**Search among crystals of space group P4/mmm by elastic constant C11**

Among 8 crystals of space group P4/mmm, a crystal with an elastic constant C11 of 141.6 GPa within 8.0 GPa is sought. The elastic constant C11 is calculated for one candidate at a time, with PET-OMat-S in UPET. Values of mean nearest-neighbour distance from earlier calculations are available for all candidates. They are given below.

| candidate | mean nearest-neighbour distance (Å) |
|---|---|
| Mn6FePtN2 | 2.078 |
| InPd2Sn | 2.889 |
| Al6Ni3PtRu2 | 2.547 |
| ZrAlC2 | 2.232 |
| GePb3S4 | 2.845 |
| Co6GeSnC2 | 2.044 |
| La2VAlO6 | 2.073 |
| Fe4Ni2PdPt | 2.596 |

The choice is guided by earlier results for crystals of space group P4/mmm, in which a larger mean nearest-neighbour distance mostly came with a lower elastic constant C11.

The first candidate is Co6GeSnC2, with a calculated elastic constant C11 of 323.9 GPa. As the last value lies above the target, Fe4Ni2PdPt, with a larger mean nearest-neighbour distance of 2.596 Å, follows. It yields 211.5 GPa. With the result too high, GePb3S4 is calculated next, as its mean nearest-neighbour distance of 2.845 Å is larger. The value obtained is 90.0 GPa. In total, three runs were made. According to the results and the rule of the search, the mean nearest-neighbour distance of the wanted crystal should lie between 2.596 Å and 2.845 Å. Since no untried candidate has a value in that range, the search is stopped. The nearest result was that of GePb3S4, 90.0 GPa.